The aim here is to find the pressure at which InAsO4 (Cmmm) has a volume per atom of 10.85 Å³, to within 0.03 Å³. The runs were done with PBE in the unnamed plane-wave code. Calculations are available only at the following settings: 0, 2.5, 5 and 10 GPa.

The search begins at 0 GPa, which gives 11.50 Å³. The value so far is too high. Since pressure lowers the volume per atom, the next setting to try is 2.5 GPa, which gives 11.33 Å³. A straight-line estimate through the last two runs lands at about 9.6 GPa. Since 10 GPa is the nearest available setting, that was run next, giving 10.87 Å³. This is within the tolerance of the target, so the search stops here after three runs.